For GaAs (zinc blende), the pressure is sought at which the volume per atom equals 21.82 Å³ to within 0.09 Å³. The runs use LDA in GPAW 26.7.0. Calculations can be done at 0, 2, 4 and 8 GPa and at no other setting.

Starting at 0 GPa, the result is 22.33 Å³. It is known that pressure lowers the volume per atom. With the current value too high, the search continues at 2 GPa, which yields 21.78 Å³.

With this value the target of 21.82 Å³ is met, and no further run is needed. An interpolation between runs puts the exact value of 21.82 Å³ at about 1.85 GPa.